### Finding the biaxial strain in the (001) plane at which AlGa5As6 (C222) has the desired minimum direct gap

The task is to find the biaxial strain in the (001) plane that gives AlGa5As6 (C222) a minimum direct gap of 0.49 eV within 0.01 eV. Each run is a PBE calculation in GPAW. Runs are restricted to the following settings: -2, -1, 0 and +1 %.

A first calculation at +1 % returns 0.26 eV. The first result, taken at the outermost setting, was under the target. The search can only move one way from there, so 0 % followed, giving 0.40 eV. The straight line through the two most recent points crosses the target at about -0.6 %. Running at -1 %, the nearest option, gives 0.45 eV. A linear estimate from the last two points puts the target near -1.8 %. The closest setting that can be run is -2 %, and it gives 0.49 eV. That is within the tolerance, so the search stops here.